Goal: a density of 8.244 g/cm³ for ZrHfO4 (P-4m2), within 0.010 g/cm³, by choice of strain along [001] under uniaxial stress. The runs are done with PW91 in Quantum ESPRESSO. Only the settings -3, -2, -1 and 0 % are available for runs.

At 0 %, the first calculation yields 8.114 g/cm³.

It is known that stretching a crystal usually lowers its density. The value so far is too low, so the next run uses -2 %, with a result of 8.242 g/cm³. The value is close enough to the target, so the search ends after two runs.